### Selecting one of the crystals of three elements by effective hole mass

The aim is to find which of 16 crystals of three elements has an effective hole mass of 1.51 mₑ, to within 0.09 mₑ. The effective hole mass is calculated for one candidate at a time with PBEsol in Quantum ESPRESSO 7.5. The band gap of each candidate is known from earlier calculations and is listed below.

\begin{tabular}{lrr}
\hline
candidate & structure & band gap (eV) \\
\hline
Ga3InP4 & P-43m & 1.159 \\
ZrTiS4 & I-4 & 1.524 \\
SiSnSe4 & C2 & 0.950 \\
Sr3Ga2O6 & I4/mmm & 1.281 \\
Zr3Si2O10 & C2/m & 2.698 \\
Sc5InN6 & P2/m & 0.455 \\
HfPdGe & half-Heusler & 0.584 \\
Al6GaSb7 & I-4m2 & 0.914 \\
PbSO3 & P2\_1/m & 3.260 \\
Sr4As2O & I4/mmm & 1.083 \\
HfTiO4 & R-3m & 1.530 \\
ZrSi2C3 & P6\_3mc & 0.574 \\
Be5SeS4 & I-4m2 & 2.643 \\
MgSiO3 & C2/m & 4.606 \\
Cs4IBr3 & Im-3m & 4.135 \\
Al3AsP2 & Cm & 1.614 \\
\hline
\end{tabular}

In earlier work on crystals of three elements, those with a larger band gap were mostly found to have a larger effective hole mass. Candidates are picked with this in mind.

The first candidate is PbSO3, whose effective hole mass comes out at 2.90 mₑ. This is too high, so a crystal with a smaller band gap comes next: Ga3InP4, whose band gap is 1.159 eV. It gives 0.20 mₑ. A straight line through the two most recent results gives an estimated band gap of 2.178 eV for the target. Be5SeS4, whose band gap of 2.643 eV is the nearest available, gives 0.46 mₑ. The result lies below the target. The next choice, Zr3Si2O10, has a larger band gap of 2.698 eV and gives 1.49 mₑ. At 1.49 mₑ, Zr3Si2O10 satisfies the target of 1.51 mₑ, so the search is complete after four runs.